### A search among crystals of three elements for a chosen band gap

Which of 17 crystals of three elements has a band gap of 5.06 eV, within 0.10 eV? To find out, the band gap is calculated with HSE06@PBE in GPAW 26.7.0 for one candidate at a time. The atomic positions and cell shapes had already been relaxed with r2SCAN before the present calculations.

The known values of the mean atomic mass for all candidates are collected in the table below.

```
candidate,mean atomic mass (u)
Al2GaSb3 (Imm2),81
Ba2SO (P4/mmm),81
CsInS2 (I4/mcm),78
Al2HgTe4 (I-4),109
Sr2SnO4 (I4/mmm),51
NaCdCl3 (cubic perovskite),48
CaMg2As2 (P-3m1),48
InAgS2 (I-42d),72
Ag3SBr (R3),87
Zn2HgTe3 (P3m1),119
ZrHfO4 (P2_1/c),56
CaZnO2 (R3m),34
AlGa7N8 (Cm),39
LiCO2 (P2_1/c),13
Y3CCl5 (P-62m),51
Al4SbAs3 (Amm2),57
NaAgCl2 (P4/mmm),50
```

We know from earlier results that, within crystals of three elements, a higher mean atomic mass usually comes with a smaller band gap, and we let this guide the choice.

We begin with Ba2SO, whose band gap comes out at 3.03 eV.

Too low. Following the rule of thumb, we move to a lower mean atomic mass and calculate CaZnO2 (34 u), which gives 3.18 eV.

This is too low, so the next candidate should have a lower mean atomic mass. We take LiCO2, with a mean atomic mass of 13 u, and obtain 5.07 eV.

This value lies within the tolerance of the target, so this crystal is the one we were looking for.